**Matching a set minimum direct gap within crystals that contain selenium**

Among 14 crystals that contain selenium, a minimum direct gap of 2.1 eV (tolerance 0.1 eV) is sought. Each candidate is calculated in turn with PBE using FLEUR.

The table below lists the mean atomic mass already known for each candidate.

```
candidate    structure  mean atomic mass (u)
In2CdSe4         I-42m                  94.0
Cd3Te2Se          P3m1                 111.9
Zn2TeSe          P-4m2                  84.3
CaSe         rock salt                  59.5
SrLi4Se2Br2     P4/mmm                  48.1
HfSe2         I4_1/amd                 112.1
Pb3Te2Se         P-3m1                 159.3
ZrSe2         P4_2/nmc                  83.1
PbSe         rock salt                 143.1
SnPbTeSe           R3m                 133.1
ScAgSe2       I4_1/amd                  77.7
GeSn4Te4Se         R3m                 113.7
Mg4Te3Se         P-43m                  69.9
Ge2TeSe           R-3m                  88.0
```

The choice follows a trend seen in earlier results for crystals that contain selenium: where the mean atomic mass is higher, the minimum direct gap is mostly smaller.

The search starts with Cd3Te2Se, which gives 0.2 eV. Since the value is below the target, a candidate with a lower mean atomic mass follows: SrLi4Se2Br2, at 48.1 u. Result: 2.7 eV. From the last two points, a linear estimate points to a mean atomic mass of roughly 63.4 u. CaSe, with 59.5 u, is the nearest candidate left. Its result is 3.0 eV. Contrary to the rule of thumb, CaSe is further from the target than the previous candidate. The mean atomic mass is not the only factor. Since the value is above the target, a candidate with a higher mean atomic mass follows: In2CdSe4, at 94.0 u. Result: 0.8 eV. The straight line through the last two results reaches the target at a mean atomic mass of about 73.6 u, and Mg4Te3Se (69.9 u) is closest among those left. It gives 2.1 eV. It matches the target of 2.1 eV. Search complete after five runs.